**Which pressure gives W2MoTeO12 (Pmmm) the wanted volume per atom**

The aim is to find the pressure at which the volume per atom of W2MoTeO12 (Pmmm) comes to 13.495 Å³, within 0.010 Å³, using PBEsol calculations in VASP. Calculations can be carried out only at the following settings: 0, 1.5, 3 and 4.5 GPa.

Starting at 0 GPa, the result is 13.675 Å³. Physically, pressure lowers the volume per atom. The value so far being too high, the next run uses 3 GPa and produces 13.501 Å³. The search is complete, since this value is within the tolerance.